The aim is to identify, among 11 films that contain palladium, one with a net spin moment per atom of 1.162 μB within 0.060 μB. The candidates are calculated one after the other with PBEsol in GPAW. From earlier calculations, the density of states near the Fermi level is known for each of the candidates. The table below gives these values.

| candidate | crystal structure | film | DOS within 0.2 eV of the Fermi level (states/eV per atom) |
|---|---|---|---|
| Ni2Pd(100) | Immm | 3.9 Å | 1.752 |
| Ni2Pd3(111) | – | 11 Å, Ni at the surface | 1.871 |
| FeNi2Pd(100) | I4/mmm | 3.6 Å | 1.184 |
| Fe2CoPd(001) | Cmcm | 4.0 Å | 0.948 |
| MnPdTe2(11-20) | P-3m1 | 8.3 Å | 0.494 |
| CoPd(100) | Pmmn | 5.3 Å | 1.020 |
| Co4Ni2Pd3(001) | – | 12 Å, Ni at the surface | 1.390 |
| FeCoPd(110) | I4mm | 5.8 Å | 1.083 |
| Mn2PdPt(110) | Pmmm | 6.6 Å | 0.534 |
| Mn2AgPdAs2(001) | P-4m2 | 19.5 Å | 0.501 |
| Ni3CuPd2(100) | – | 13 Å, Cu at the surface | 1.434 |

In earlier results for films that contain palladium, the net spin moment per atom mostly falls as the density of states near the Fermi level rises, a higher density of states near the Fermi level going with a smaller net spin moment per atom. This trend guides the selection.

The calculation is first performed for Co4Ni2Pd3(001), yielding a net spin moment per atom of 1.060 μB.

A crystal with a lower density of states near the Fermi level is needed because the last value is too low. The choice falls on FeNi2Pd(100) (density of states near the Fermi level 1.184 states/eV per atom), which gives 1.204 μB.

Since this value lies within the tolerance, the crystal is identified as the one that was sought, two runs having been made in all.